Density of S (P3_121) as a function of share of S replaced by Se

A target density of 2.12 g/cm³, with a tolerance of 0.20 g/cm³, is set for S (P3_121). The required share of S replaced by Se is located by calculations with PBE+D3(BJ) in ABINIT. Only the settings 0, 33.3, 66.7 and 100 % are available for runs.

The initial calculation is performed at 33.3 % and yields 3.35 g/cm³. This is too high, and one run does not show which way to go, so a second run is made at 0 %. It gives 2.22 g/cm³. With this, 2.12 g/cm³ is reached within the tolerance, and no further setting is tried.